The pressure is sought at which TaNb3Bi4 (Pmm2) has a volume per atom of 22.040 Å³ (tolerance 0.050 Å³). Runs are done with PET-MAD-S 1.6+D3(BJ) in UPET 0.3.1. Calculations are restricted to the settings 0, 1.5, 3 and 6 GPa.

A first run at 0 GPa gives a value of 22.588 Å³.

Status: the value is too high. It is known that pressure lowers the volume per atom. Setting 1.5 GPa lies on the side this indicates, and its result is 22.322 Å³.

Fitting a straight line to the last two results puts the target near 3.1 GPa. A run at 3 GPa, the nearest available setting, yields 22.069 Å³.

That meets the target of 22.040 Å³ within the set tolerance, so no further runs are needed.